Among 11 crystals that contain gallium, which one reaches a band gap of 3.524 eV within 0.100 eV? The band gap is calculated for a single candidate at a time, using PBEsol in SIESTA.

Earlier calculations provide the mean nearest-neighbour distance of every candidate. We collect them in the following table.

| candidate | structure | mean nearest-neighbour distance (Å) |
|---|---|---|
| Zn2GaAgS4 | Pmn2_1 | 2.3314 |
| ScAlGa2O6 | R-3 | 1.9339 |
| AlGaIn2P4 | Pm | 2.4149 |
| GaCu6Sn | Pmm2 | 2.5645 |
| Sc3GaO6 | R3 | 2.0103 |
| Ga4P3N | P-43m | 2.1689 |
| K2NaGaAs2 | Ibam | 2.8669 |
| GaAlSb2 | R3m | 2.6692 |
| Ga5InSb4As2 | P3m1 | 2.5838 |
| Li3GaO3 | R32 | 1.8157 |
| Lu2ScGaS6 | P-6m2 | 2.4964 |

For crystals that contain gallium, earlier results suggest that the band gap is mostly smaller where the mean nearest-neighbour distance is larger. We let this guide the search.

Our first choice is GaAlSb2. Its band gap is 0.312 eV. Since this falls short, the next candidate should have a smaller mean nearest-neighbour distance. We take ScAlGa2O6, with 1.9339 Å, and get 3.586 eV. The value agrees with the target within the tolerance, and the search is complete after two runs.